### Which strain along [0001] under uniaxial stress sets the density of NbMoN2 (P-3m1) to a given value

Calculations with PET-OMAD-S in UPET were used to find the strain along [0001] under uniaxial stress at which the density of NbMoN2 (P-3m1) is 8.91 g/cm³, within 0.01 g/cm³. Only -3, -2, -1 and 0 % can be run, and nothing in between.

The initial calculation at 0 % gives 8.83 g/cm³.

The last value is too low, and stretching a crystal usually lowers its density. The next setting is therefore −2 %, with a result of 8.90 g/cm³.

That is within the tolerance of the target, so the search stops here after two runs.